## Crystals that contain titanium: identification of a crystal with a specified maximum zone-centre phonon frequency without LO shift

Among 12 crystals that contain titanium, a crystal with a maximum zone-centre phonon frequency without LO shift of 801.8 cm⁻¹, within 20.0 cm⁻¹, was sought. The maximum zone-centre phonon frequency without LO shift was calculated for one candidate at a time with PBE in VASP. Earlier calculations give the following values of the mean nearest-neighbour distance for the candidates.

```
candidate                  mean nearest-neighbour distance (Å)
Ti2SnPbO6 (P4mm)                                         1.977
CaTi2SnO6 (Amm2)                                         1.958
Hf3TiO8 (C2/m)                                           2.028
TiTaAl2 (I4/mmm)                                         2.828
TiIrO4 (Cmmm)                                            1.991
Zr2HfTiO8 (I-42m)                                        1.990
ZrTiN (Cmmm)                                             2.159
Ba2TiO4 (I4/mmm)                                         2.234
Ba2TiSnO6 (Pmm2)                                         2.155
TiZn2Pt (Heusler)                                        2.675
TiCdSbN (P3m1)                                           2.166
MgTiO3 (cubic perovskite)                                2.077
```

The choice of candidates relied on earlier results for crystals that contain titanium, in which the maximum zone-centre phonon frequency without LO shift is mostly lower where the mean nearest-neighbour distance is larger.

The first candidate is TiTaAl2, with a maximum zone-centre phonon frequency without LO shift of 313.7 cm⁻¹.

To raise the result, a candidate with a smaller mean nearest-neighbour distance was selected: MgTiO3, with 2.077 Å. It gives 615.2 cm⁻¹.

This is below the target, so a crystal with a smaller mean nearest-neighbour distance was chosen next: CaTi2SnO6, whose mean nearest-neighbour distance is 1.958 Å. It gives 806.8 cm⁻¹.

The result matches the target of 801.8 cm⁻¹ within the tolerance, so this is the crystal sought.